This search looks for the pressure that brings the basal-plane Drude plasma energy of Nb2C (CdI2 type) to 2.979 eV. A deviation of up to 0.020 eV is accepted. All runs use PBE in VASP 6.6.1. Runs were possible only at the settings 0, 3, 6 and 12 GPa.

We begin at 0 GPa. The result is 2.911 eV. Since the first setting lies at one end of the range, a result that is too low leaves only one side open. The search moves to 6 GPa. This run gives 3.084 eV. The last two runs suggest, on a straight line, a setting of about 2.4 GPa. The closest available choice is 3 GPa, which gives 2.987 eV. The tolerance is met, and the search stops after three runs.